### Target minimum direct gap of CaZnO2 (P3m1): search over biaxial strain in the (0001) plane

For CaZnO2 (P3m1), the biaxial strain in the (0001) plane is to be found at which the minimum direct gap equals 2.572 eV to within 0.009 eV. The question is answered by calculations with PBE, using SIESTA 5.4.2. The crystal structures had been relaxed with PBEsol before these calculations. No settings other than -2, -1, 0, +1 and +2 % were considered in the calculations.

The first run, at 0 %, gives 2.529 eV. The value is too low. Since one run does not show which way to go, a second run is made at -1 %. It gives 2.572 eV. This value lies within the tolerance, so the search was concluded after two runs.